The aim is to find the pressure at which BiSbN2Cl2 (Cmmm) attains a lattice parameter a of 7.2388 Å (tolerance 0.0070 Å). Calculations with PET-OMat-S in UPET are used to answer this. Results can be obtained at 0, 1.5, 3 and 4.5 GPa. Intermediate or additional settings are not available.

At 0 GPa, the initial calculation yields 7.3764 Å.

At this stage the result is too high. It is known that pressure usually shortens the lattice parameters. The search therefore moves to 1.5 GPa, where the value is 7.3222 Å.

From the last two runs, a linear estimate puts the target at approximately 3.8 GPa. The nearest setting that can be used is 4.5 GPa, which gives 7.2382 Å.

With this result inside the tolerance, the search stops.